Finding the pressure that gives FePt3 (P4/mmm) the wanted change in volume per atom

Goal: find the pressure at which FePt3 (P4/mmm) has a change in volume per atom of -2.20 %, give or take 0.08 %. Method: PBEsol in VASP 6.6.1. For this check, the available settings are 1.5, 3, 4.5 and 6 GPa, so the answer has to come from one of those.

At 3 GPa the result is -1.11 %. The value is above the target, but one run says nothing about the slope. A second run at 6 GPa gives -2.15 %. That meets the target of -2.20 % within the tolerance. The search is finished.